We determine the strain along [100] under uniaxial stress at which SiGe3 (C2/m) has a band gap of 0.94 eV. The tolerance is 0.01 eV. Calculations use HSE06@PBE as implemented in GPAW. Before computing these properties, we relaxed each structure with r2SCAN. Calculations are available only at 0, +0.5, +1 and +1.5 %.

The initial setting is 0 %. It yields 0.97 eV. The first run used a setting at one end of the range and gave a value that is too high. Only settings on one side remain. The next run therefore uses +0.5 %, which gives 0.94 eV. The search is complete after two runs, as this result lies within the tolerance.